### Tuning the mean nearest-neighbour distance of TiSiC2 (P3m1) by biaxial strain in the (0001) plane

Calculations with PBE in Quantum ESPRESSO determine the biaxial strain in the (0001) plane at which the mean nearest-neighbour distance of TiSiC2 (P3m1) comes to 1.930 Å, within 0.001 Å. Runs are available only at -2, -1, 0, +1 and +2 %.

The search starts at -2 %, which gives 1.918 Å. So far the value was too low. The next setting, 0 %, lies on the side indicated by the fact that stretching a crystal usually moves its atoms apart. Its result was 1.926 Å. By a straight line through the two latest values, the target lies at about +1.0 %. At +1 %, the nearest setting, the result is 1.930 Å. This lies within the tolerance of the target, so the search ends.